Searching point defects in crystals that contain hydrogen for a wanted maximum gap near the Fermi level

We search 9 point defects in crystals that contain hydrogen for one with a maximum gap near the Fermi level of 3.75 eV, allowing 0.09 eV either way. Each candidate is calculated on its own, with PBE in Quantum ESPRESSO.

The table below lists the distance to the site's neighbours for each candidate, taken from earlier calculations.

| candidate | crystal structure | defect | mean distance to neighbours (Å) |
|---|---|---|---|
| Li4ZnH3N3 | Imm2 | In-doped, cell of 44 atoms | 2.240 |
| Ca2HN | P-3m1 | C-doped, cell of 36 atoms | 2.471 |
| RbLi2H3 | P-3m1 | 25% Mg | 2.215 |
| CsHSO4 | P2_1/c | F-doped, cell of 28 atoms | 1.723 |
| InHF2 | P4/mmm | Ti-doped, cell of 32 atoms | 1.860 |
| AsH4F | P6_3mc | Se-doped, cell of 36 atoms | 1.495 |
| Cs4HI2F | Cmmm | Cl-doped, cell of 32 atoms | 3.311 |
| LiHF2 | R-3m | O-doped, cell of 32 atoms | 1.040 |
| CsAlH4 | Pnma | Co-doped, cell of 24 atoms | 1.545 |

Here is a helpful pattern from earlier results: among point defects in crystals that contain hydrogen, the maximum gap near the Fermi level mostly falls as the distance to the site's neighbours rises. So we let the distance to the site's neighbours guide our choice.

First we calculate Co-doped CsAlH4 and get a maximum gap near the Fermi level of 2.31 eV.

We are below the target, which points to a smaller distance to the site's neighbours. The next candidate is O-doped LiHF2, with a distance to the site's neighbours of 1.040 Å, and it gives 6.65 eV.

Following a straight line through the two latest results, we want a distance to the site's neighbours near 1.377 Å. Se-doped AsH4F, with 1.495 Å, is the closest one left. It gives 3.70 eV.

We have found our crystal, so the search is finished.